Finding the biaxial strain in the (001) plane that gives CdCu2SnO4 (C2/m) a prescribed band gap

For CdCu2SnO4 (C2/m), the band gap depends on the biaxial strain in the (001) plane. The aim is to find the setting that gives 0.32 eV within a tolerance of 0.01 eV, and r2SCAN calculations in VASP are used for this. Calculations can be carried out at the following settings only: -1.5, -0.75, 0, +0.75 and +1.5 %.

A first run is made at 0 %, and a value of 0.43 eV is obtained. As the result lies too high and one run gives no direction, a second calculation is carried out at +1.5 %. It yields 0.32 eV. This value is accepted, as it lies within the tolerance of the target.